Aim of this series: pick out, from 9 crystals that contain vanadium, a crystal with a maximum zone-centre phonon frequency without LO shift of 258.16 cm⁻¹ within 20.00 cm⁻¹, calculating one candidate at a time with PBE in CP2K 2026.2. The volume per atom of each candidate was already known from earlier calculations:

\begin{tabular}{lr}
\hline
candidate & volume per atom (Å³) \\
\hline
VN (NiAs type) & 8.70 \\
TaV3C4 (Pm-3m) & 9.66 \\
VN (WC type) & 8.62 \\
VFeSb (half-Heusler) & 16.42 \\
VRuSi2 (P4/mmm) & 12.86 \\
TaV2C3 (P-6m2) & 11.57 \\
VAlOs2 (Heusler) & 13.62 \\
VN (rock salt) & 8.78 \\
BiVO4 (P2/m) & 13.32 \\
\hline
\end{tabular}

Earlier results for crystals that contain vanadium showed that those with a larger volume per atom mostly had a lower maximum zone-centre phonon frequency without LO shift. This guided the choice of candidates.

The search began with VAlOs2. Result: 346.02 cm⁻¹. Since the value was too high, the next candidate needed a larger volume per atom. VFeSb, at 16.42 Å³, was run and gave 270.28 cm⁻¹. That matched the target of 258.16 cm⁻¹ within the tolerance, and the search among crystals stopped here.